How the biaxial strain in the (0001) plane sets the mean nearest-neighbour distance of HfSnO3 (R-3)

We set out to find which biaxial strain in the (0001) plane gives HfSnO3 (R-3) a mean nearest-neighbour distance of 2.080 Å, within 0.002 Å, by calculating with rev-vdW-DF2 in VASP. The calculations can only be run at a fixed set of settings, however: -3, -1.5, 0, +1.5 and +3 %.

The opening run is made at 0 % and returns 2.102 Å. Because stretching a crystal usually moves its atoms apart, a value that is too high points towards −1.5 %. Running that setting yields 2.091 Å. The linear estimate from the two latest runs is about −3.0 %. Running at −3 %, the nearest possible setting, gives 2.080 Å. The result is within the tolerance, so the search finishes after three runs.